The question taken up next concerns CaAl2GaAs (P3m1): which strain along [0001] under uniaxial stress gives it a volume per atom of 21.87 Å³, to within 0.02 Å³? It is settled by calculations with PW91 in VASP 6.6.1. Calculations are available at -3, -2, -1 and 0 % and at no other settings.

Starting at 0 % gives a value of 22.26 Å³.
It is known that stretching a crystal usually gives it more volume. Given a value that is too high, the search turns to −1 %, where the result is 22.13 Å³.
The linear estimate from the last two runs is about −3.0 %, and the nearest available setting, −3 %, yields 21.88 Å³.
That is close enough to the target of 21.87 Å³, so no further run is needed.

All runs described above are collected in the following table, in the order in which they were carried out.

```
strain (%)  volume per atom (Å³)
0                          22.26
−1                         22.13
−3                         21.88
```